Here the task is to tune the strain along [110] under uniaxial stress until the volume per atom of VO2 (rutile) is 10.400 Å³, within 0.008 Å³. The runs are done with MACE-MPA-0 in MACE. The settings you can choose from are -1.5, -0.75, 0, +0.75 and +1.5 %, and nothing in between can be run.

At 0 %, the first calculation gives 10.341 Å³. We move to +0.75 %, since the value so far is too low and stretching a crystal usually gives it more volume. This run gives 10.383 Å³. The result moved the right way without reaching the target. A run further on, at +1.5 %, gives 10.425 Å³. So +0.75 % and +1.5 % bracket the target of 10.400 Å³, yet neither result is close enough. The nearer one is +0.75 %, giving 10.383 Å³. If we draw a straight line between the two results, it reaches the target at roughly +1.05 %.

To keep track, every run mentioned above is listed here in the order in which it was made.

```
strain (%),volume per atom (Å³)
0,10.341
0.75,10.383
1.5,10.425
```